A step-by-step screen of crystals that contain indium for a wanted minimum direct gap

In this example we have 10 crystals that contain indium and want to find one whose minimum direct gap is 4.534 eV, within 0.100 eV. The minimum direct gap is calculated for one candidate at a time, using mBJ in VASP. The structures used here were not relaxed with the same method but had been relaxed beforehand with PBEsol.

To guide the search, we use the mean atomic mass, which is already known for every candidate and is listed in the following table.

| candidate | structure | mean atomic mass (u) |
|---|---|---|
| Ga2InN3 | R3 | 49 |
| Ga2InN3 | I-4m2 | 49 |
| AlIn2As3 | Cm | 80 |
| ScInO3 | Cm | 42 |
| LiInS2 | P3m1 | 46 |
| AlIn3N4 | P-43m | 53 |
| GaIn3Sb3As | Cm | 107 |
| LiInH2F2 | R3m | 27 |
| AlInO3 | R32 | 38 |
| ScGaIn2O6 | R3 | 44 |

A helpful pattern comes from earlier results for crystals that contain indium: when the mean atomic mass is higher, the minimum direct gap is mostly smaller. We use this to decide where to look.

1. A first calculation for ScInO3 gives 4.705 eV.
2. The result is too high. Following our rule, we turn to ScGaIn2O6, which has a higher mean atomic mass of 44 u, and obtain 4.495 eV.

ScGaIn2O6 meets the target with 4.495 eV, so the search ends after two runs.